This work finds, by PBE calculations with the unnamed code, the pressure for which the volume per atom of ZrHf2TiO8 (R3m) equals 10.356 Å³ to within 0.020 Å³. Runs are available at 0, 2, 4, 6 and 8 GPa and at no intermediate values.

Initially, at 0 GPa, the value is 10.669 Å³. Physical reasoning sets the next step: pressure lowers the volume per atom. As the value is too high, the search continues at 4 GPa and obtains 10.500 Å³. A straight line through the last two runs reaches the target near 7.4 GPa. The nearest available setting, 8 GPa, gives 10.343 Å³. The result agrees with the target of 10.356 Å³ within the tolerance, and the search is complete.